Which of 13 crystals that contain phosphorus has a density of states near the Fermi level of 0.054 states/eV per atom, within 0.010 states/eV per atom? The density of states near the Fermi level is calculated for one candidate at a time with r2SCAN+D3(BJ) in GPAW.

For each candidate, the mean nearest-neighbour distance is already known from earlier calculations. The values follow.

```
candidate,mean nearest-neighbour distance (Å)
Zn2PF (P-6m2),2.3253
TiSiP2I2 (Pm),2.4642
AlSbP2 (P-4m2),2.4458
AlPTe4 (I222),2.4964
Zn2PCl (P-6m2),2.4232
ScTaP2Cl2 (P-6m2),2.6013
SiP2C (Pmn2_1),1.8945
MoPI (P6_3mc),2.5588
SnP (R3m),2.5297
In2PTe (Imma),2.7548
AlP (WC type),2.5405
Zn2PH (P-6m2),2.2864
SnP (R-3m),2.5305
```

Earlier results on crystals that contain phosphorus give a trend. Where the mean nearest-neighbour distance is larger, the density of states near the Fermi level is mostly higher. The choice of candidate follows it. The first calculation, for MoPI, gives 0.307 states/eV per atom. The value is too high. So the next pick is Zn2PH, whose mean nearest-neighbour distance is smaller, at 2.2864 Å. It gives 0.033 states/eV per atom. By a straight line through the last two results, the target lies near a mean nearest-neighbour distance of 2.3073 Å. Zn2PF comes closest among the rest (2.3253 Å) and gives 0.054 states/eV per atom. Its value meets the target of 0.054 states/eV per atom. This is the crystal that was looked for.